We determine the biaxial strain in the (0001) plane at which the density of ZnCd5S6 (R3) reaches 4.629 g/cm³, within 0.009 g/cm³, using MACE-MPA-0 calculations in MACE. Calculations are available only at -3, -2, -1 and 0 %.

A first run at -3 % returns 4.684 g/cm³. The value so far is too high. Since stretching a crystal usually lowers its density, the next run used -1 %, which gave 4.567 g/cm³. The linear estimate from the last two runs places the target near -2.1 %. We run at -2 %, the closest available setting, and obtain 4.624 g/cm³. With this, the search for 4.629 g/cm³ is complete after three runs.